## Which strain along the line at right angles to a shortest lattice vector under uniaxial stress brings the minimum direct gap of InS (single layer) to a set value?

The task is to find the strain along the line at right angles to a shortest lattice vector under uniaxial stress at which InS (single layer) has a minimum direct gap of 1.748 eV, within 0.010 eV. Calculations with PBE in GPAW provide the answer. Only the settings -1.6, -0.8, 0, +0.8 and +1.6 % are available for runs.

A first calculation at 0 % gives 1.792 eV.

Too high, and with only one point you cannot tell the direction. The next run, at +0.8 %, gives 1.742 eV.

The value is within the tolerance, and the search ends after two runs.